For BaF2 (Pnma), I look for the thickness of a film with (001) faces that brings the ionisation energy to 6.813 eV, with a tolerance of 0.010 eV. Each run is a PBE calculation in the unnamed plane-wave code. The settings at which I am able to carry out runs are 4, 8, 12 and 16 Å.

My first run is at 12 Å. The result is 6.843 eV.

The value so far is too high, but I do not yet know which way to go. A second run at 8 Å gives 6.975 eV.

The value moved away from the target. Going the other way, to 16 Å, I get 6.809 eV.

With this I have reached 6.813 eV within the tolerance, after three runs in all.